### Searching over the pressure for a wanted lattice parameter a of LiHgB2C2 (P-3m1)

Our goal is a lattice parameter a of 2.7349 Å for LiHgB2C2 (P-3m1), within 0.0010 Å, and the setting we can change is the pressure. We find it by running PBE+D3(BJ) calculations in GPAW. The settings available to us are limited to 0, 2, 4, 6 and 8 GPa, so the search has to stay within these values.

The search starts at 0 GPa, where the result is 2.7544 Å. Let us use what we know from physics. The current value is too high, and pressure usually shortens the lattice parameters. That points us toward 4 GPa, and the calculation gives 2.7403 Å. The last two runs define a straight line, and that line reaches the target near 5.5 GPa. The closest setting on offer is 6 GPa. It gives 2.7344 Å. That result lies within the tolerance, and we can stop here. The search took three runs.

The following table gathers the runs we have just walked through, from first to last.

| pressure (GPa) | a (Å) |
|---|---|
| 0 | 2.7544 |
| 4 | 2.7403 |
| 6 | 2.7344 |